Among 14 crystals of three elements, one with a shear modulus of 149 GPa, within 3 GPa, is sought. The shear modulus is obtained with PET-OMat-S in UPET, one candidate per run.

Earlier calculations provide the volume per atom of all candidates. They are collected in the table below.

```
candidate         structure  volume per atom (Å³)
Nb6CN5                 P2/m                  11.2
Cr3Fe3Pb2             P-6m2                  14.8
AlMo2B2                Cmmm                  11.1
Ti6ZnNi                Pm-3                  15.6
ZrNb3Si4                 Pm                  16.1
CdCo3O4                P3m1                  13.4
TiCoCu                 Imma                  12.9
NbBiO4                 Cmmm                  14.7
GaIn5P6                P31m                  25.4
Cu3Ag3Sn2              Amm2                  17.2
In2AuSb3              P-3m1                  27.4
Al2Ni5Pd             I4/mmm                  11.9
SnPbO3     cubic perovskite                  14.1
Mn2AuSi              P4/mmm                  13.4
```

The candidates are crystals of three elements. For such crystals of three elements, earlier results link a larger volume per atom with a lower shear modulus in most cases. The choice relies on this link. Starting with Ti6ZnNi, the result is 49 GPa. Since the value is below the target, a crystal with a smaller volume per atom is chosen next. This is Nb6CN5 (11.2 Å³), which gives 103 GPa. The result is too low, so the next candidate has a smaller volume per atom: AlMo2B2, at 11.1 Å³. It gives 149 GPa. This crystal is the one that was looked for, and the search ends here.